Calculations with r2SCAN in VASP 6.6.1 are used to search 10 films with (11-20) faces that contain nitrogen for one whose band gap comes to 1.45 eV, allowing a deviation of 0.08 eV, with one candidate calculated at a time. The table below gives the mean nearest-neighbour distance of the candidates, taken from earlier calculations.

```
candidate,crystal structure,film,mean nearest-neighbour distance (Å)
ZnSiN2(11-20),P3m1,4.6 Å,1.75
ZnGeN2(11-20),R3m,9.6 Å,1.85
Al2PN(11-20),R3m,5.2 Å,1.96
ScBN2(11-20),P3m1,4.6 Å,1.63
GaBN2(11-20),P3m1,4.3 Å,1.58
InAlN2(11-20),R3m,5.0 Å,1.89
Hf2TiCN2(11-20),P3m1,4.7 Å,2.11
MgSiN2(11-20),R-3m,8.5 Å,1.84
TaN(11-20),WC type,10.2 Å,2.17
TiAlN2(11-20),R-3m,4.3 Å,2.02
```

Previous results for films with (11-20) faces that contain nitrogen suggest an opposing trend: where the mean nearest-neighbour distance is larger, the band gap is mostly smaller, and the search draws on this.

The search opens with TaN(11-20), for which the band gap comes to 0.00 eV.

Since this is too low, a crystal with a smaller mean nearest-neighbour distance is taken next: InAlN2(11-20), with a mean nearest-neighbour distance of 1.89 Å, which gives 0.77 eV.

Drawing a straight line through the two most recent results places the target near a mean nearest-neighbour distance of 1.64 Å, so ScBN2(11-20), the closest of those left at 1.63 Å, is calculated next and yields 1.60 eV.

From a straight line through the last two results, the target should correspond to a mean nearest-neighbour distance of roughly 1.68 Å, and the nearest remaining candidate, ZnSiN2(11-20) with 1.75 Å, gives 1.44 eV.

This is accordingly the crystal that the search set out to find.